### Finding the biaxial strain in the (0001) plane at which CdZnS2 (R3m) reaches a target volume per atom

Using VASP with AM05, we search for the biaxial strain in the (0001) plane that gives CdZnS2 (R3m) a volume per atom of 22.152 Å³, accepting any result within 0.040 Å³ of this value. Only the settings -3, -2, -1 and 0 % are admissible in the runs, which means that the search proceeds over these values alone.

Starting at -3 %, we obtain 21.291 Å³.

As the current result is too low and stretching a crystal usually gives it more volume, the search continues on the side this indicates, with -1 %. That run gives 21.862 Å³.

A straight line through the last two runs reaches the target at about 0.0 %. The nearest available setting is 0 %, and there the calculation gives 22.147 Å³.

The result therefore agrees with the target of 22.152 Å³ within the tolerance, and no further runs are needed.

The complete sequence of runs, from the first to the last, is given in the following table.

| strain (%) | volume per atom (Å³) |
|---|---|
| -3 | 21.291 |
| -1 | 21.862 |
| 0 | 22.147 |